# Screening crystals that contain germanium by band gap

Among 10 crystals that contain germanium, I search for a band gap of 4.6 eV within 0.1 eV, using PBE in GPAW 26.7.0 for one candidate after another. All structures come from an earlier relaxation with PBEsol. Each candidate's mean atomic mass is known beforehand and appears below.

\begin{tabular}{lrr}
\hline
candidate & structure & mean atomic mass (u) \\
\hline
PdPtGe2 & Pmc2\_1 & 111.69 \\
VNi2Pd3SiGe2 & Pm & 73.44 \\
SiGeO4 & P6\_3 & 27.45 \\
Mg2SiGeN4 & P2\_1 & 25.67 \\
Ti3GeO8 & C2/m & 28.69 \\
SiGe2SnO8 & P3 & 35.00 \\
Mg2Ge3Sn3O8 & Pm & 46.91 \\
GeSnS2 & P4/mmm & 63.86 \\
Ti4SiGe3 & Pmm2 & 54.68 \\
NiPdGe2 & Pmn2\_1 & 77.59 \\
\hline
\end{tabular}

I chose candidates with this in mind: among crystals that contain germanium, earlier results show that the band gap is mostly smaller where the mean atomic mass is higher.

1. The first candidate is SiGe2SnO8, with a band gap of 2.9 eV.
2. That is too low, so I take a crystal with a lower mean atomic mass next: SiGeO4, with 27.45 u. It gives 4.6 eV.

This is the crystal I was looking for.